Biaxial strain in the (010) plane needed for a chosen mean nearest-neighbour distance in KZr2BiO6 (C2/m)

For KZr2BiO6 (C2/m), I need the biaxial strain in the (010) plane that brings the mean nearest-neighbour distance to 2.0921 Å, within 0.0010 Å. The runs use r2SCAN in the unnamed code. I can only run the calculation at -0.75, 0, +0.75 and +1.5 %.

I begin with 0 % and get 2.0984 Å. The value so far is too high. Since stretching a crystal usually moves its atoms apart, I moved to -0.75 %, which gave 2.0920 Å. That meets the target of 2.0921 Å, and I end the search.